This study identifies, by calculation, the biaxial strain in the (110) plane required for the volume per atom of V (bcc) to equal 12.986 Å³ within 0.006 Å³. All runs use PBEsol as implemented in VASP 6.6.1. Runs are available exclusively at 0, +0.5, +1 and +1.5 %, and no intermediate settings were examined.

The search begins at 0 %, where the value is 12.950 Å³. The present value is too low. Because stretching a crystal usually gives it more volume, the appropriate next setting is +1 %, and this yields 13.027 Å³. The last two runs, joined by a straight line, indicate a setting of about +0.47 %. The nearest available choice is +0.5 %, returning 12.988 Å³. Agreement with 12.986 Å³ is thus achieved within the tolerance, concluding the search after three runs.

The runs are tabulated below in the order in which they were made.

```
strain (%),volume per atom (Å³)
0,12.950
1,13.027
0.5,12.988
```